Among 15 crystals that contain phosphorus, I searched for an effective electron mass of 0.28 mₑ within 0.02 mₑ, running AM05 in VASP for one candidate at a time. Earlier calculations give the following minimum direct gaps for the candidates:

```
candidate    structure  minimum direct gap (eV)
CdP2            Pna2_1                    1.725
LiPN2            I-42d                    4.584
Ga3In2P5           R3m                    0.846
GaInP2           P-4m2                    0.969
HfPN3             Amm2                    0.806
B3P2N             Imm2                    0.884
GaBPN             P3m1                    0.483
Ga2CuPS2         I-4m2                    0.495
B3PN2            I-4m2                    1.444
ScPS4              I-4                    1.570
GaP        zinc blende                    1.879
AlGaInP3          P3m1                    1.141
AlB2PN2          I-4m2                    1.094
InPS4              I-4                    2.532
CaZnPI             R3m                    1.856
```

Earlier results for crystals that contain phosphorus show that those with a larger minimum direct gap mostly have a larger effective electron mass. That guides the choice here. The first run, for CdP2, gives 0.52 mₑ. Too high, so next a crystal with a smaller minimum direct gap: GaInP2 (0.969 eV), which gives 0.09 mₑ. A straight line through the last two results puts the target at a minimum direct gap of about 1.303 eV. The closest remaining candidate is B3PN2 (I-4m2) (1.444 eV), which gives 0.41 mₑ. Linear estimate from the last two points: minimum direct gap about 1.251 eV. Nearest candidate left: AlGaInP3 at 1.141 eV. Result: 0.13 mₑ. Nothing found. Going by the data collected and the rule the search follows, the window for minimum direct gap is 1.141 eV to 1.444 eV, and no remaining candidate sits inside it. The nearest value came from B3PN2 (I-4m2): 0.41 mₑ.